For W (bcc), which pressure gives an elastic constant C11 of 598.22 GPa, to within 2.00 GPa? Calculations with PBEsol, run in Quantum ESPRESSO, will tell us. Calculations can only be run at the following settings: 0, 2, 4 and 8 GPa.

We start at 0 GPa, which gives 551.45 GPa. At the extreme setting the value is too low. With no setting further out to try, the search has to continue on the opposite side, and 4 GPa is the next candidate. Its result is 574.57 GPa.

A straight line through the last two runs reaches the target at about 8.1 GPa. The nearest available setting is 8 GPa, which gives 597.19 GPa. The target of 598.22 GPa is met within the tolerance, and the search ends here.